Tuning the mean nearest-neighbour distance of NiCu8Sb3 (I-4m2) by strain along [001] under uniaxial stress

We search for the strain along [001] under uniaxial stress at which the mean nearest-neighbour distance of NiCu8Sb3 (I-4m2) reaches 2.6893 Å within 0.0005 Å, computing each run with PET-MAD-S 1.6 in UPET 0.3.1. The setup permits runs at -1, -0.5, 0, +0.5 and +1 %. No intermediate or further settings enter the calculation.

At −0.5 %, the first calculation yields 2.6932 Å. So far the value is too high. We know that stretching a crystal usually moves its atoms apart. The next run therefore uses −1 % and returns 2.6895 Å. The result meets the target of 2.6893 Å within the tolerance, so the search stops here.